Target: minimum direct gap of 1.6 eV, tolerance 0.1 eV, among 8 films that contain arsenic. Minimum direct gap is computed per candidate, using PBE+D4 in CP2K 2026.2.

Mean nearest-neighbour distance of the candidates, from earlier calculations:

```
candidate         crystal structure                     film  mean nearest-neighbour distance (Å)
CdAs(010)                         –   8 Å, As at the surface                                2.574
Cd2AsP(010)                       –    8 Å, P at the surface                                2.467
Cd2BiAs(010)                      –   8 Å, Bi at the surface                                2.738
In5As2P3(110)                     –  10 Å, As at the surface                                2.555
B2SbAs(11-20)                   R3m                    3.5 Å                                2.048
Al2GaAs3(010)                  Imm2                   12.1 Å                                2.448
AlGaInAs3(11-20)               P3m1                    8.2 Å                                2.485
Cd2SbAs(010)                      –   8 Å, Sb at the surface                                2.658
```

For films that contain arsenic, a larger mean nearest-neighbour distance has mostly gone with a smaller minimum direct gap in earlier results. That trend steers the selection.

Starting point CdAs(010), result 0.7 eV.

The result is below target, so B2SbAs(11-20), with a smaller mean nearest-neighbour distance of 2.048 Å, is next. It gives 1.6 eV.

The result is close enough to 1.6 eV, so this crystal is the one. Search finished.